### A screen of crystals that contain aluminium for a chosen formation energy

The target is a formation energy of -1.27 eV/atom, within 0.03 eV/atom, and the candidates are 11 crystals that contain aluminium. Calculations with PET-MAD-S 1.6 in UPET are run for one candidate after another.

The following table gives the volume per atom of the candidates, as obtained in earlier calculations.

```
candidate           volume per atom (Å³)
Al2Ga3InN6 (P3m1)                 11.721
VAl5 (R-3c)                       14.947
AlGa5As4P2 (Pmm2)                 21.952
AlB4Sb5 (R3m)                     20.007
Ba3Al2In2 (Immm)                  36.695
AlAsPN (Pmm2)                     15.437
BaAlGa (P-6m2)                    29.713
Al2Ga3InAs4N2 (Cm)                18.854
TiAl6Ru3 (Amm2)                   14.130
ScAl2GaN4 (P4mm)                   9.378
ZrHfAl4C5 (R3m)                   11.924
```

For crystals that contain aluminium, earlier results indicate that the formation energy is mostly higher where the volume per atom is larger. The search uses this to decide which candidate to try.

The first candidate is Al2Ga3InN6, with a calculated formation energy of -0.85 eV/atom. Since the value is too high, a candidate with a smaller volume per atom is chosen next. This is ScAl2GaN4, whose volume per atom is 9.378 Å³, and its result is -1.28 eV/atom. This value matches -1.27 eV/atom within the tolerance, so this crystal is the one that was looked for.